Finding a chosen maximum zone-centre phonon frequency without LO shift in one of the crystals of the Cu3Au type

Which of 14 crystals of the Cu3Au type has a maximum zone-centre phonon frequency without LO shift of 100 cm⁻¹, within 6 cm⁻¹? The maximum zone-centre phonon frequency without LO shift is calculated for one candidate at a time, with LDA in GPAW. The table lists the mean atomic mass of all candidates, known beforehand.

```json
[
  {"candidate": "LaIn3", "mean atomic mass (u)": 120.8},
  {"candidate": "Hg3Sb", "mean atomic mass (u)": 180.9},
  {"candidate": "LuPd3", "mean atomic mass (u)": 123.6},
  {"candidate": "AuRh3", "mean atomic mass (u)": 126.4},
  {"candidate": "VZn3", "mean atomic mass (u)": 61.8},
  {"candidate": "Al3Rh", "mean atomic mass (u)": 46.0},
  {"candidate": "Ag3Bi", "mean atomic mass (u)": 133.1},
  {"candidate": "LaSn3", "mean atomic mass (u)": 123.8},
  {"candidate": "LuIn3", "mean atomic mass (u)": 129.9},
  {"candidate": "ScPd3", "mean atomic mass (u)": 91.1},
  {"candidate": "YPb3", "mean atomic mass (u)": 177.6},
  {"candidate": "Au3Pt", "mean atomic mass (u)": 196.5},
  {"candidate": "Pd3Pt", "mean atomic mass (u)": 128.6},
  {"candidate": "ZrGa3", "mean atomic mass (u)": 75.1}
]
```

The search relies on earlier results for crystals of the Cu3Au type. In these, the maximum zone-centre phonon frequency without LO shift is mostly lower where the mean atomic mass is higher.

First: Ag3Bi. Result: 132 cm⁻¹. That is too high. Next comes a crystal with a higher mean atomic mass: Hg3Sb, at 180.9 u. It gives 96 cm⁻¹. With 96 cm⁻¹, Hg3Sb meets the target. Two runs were needed.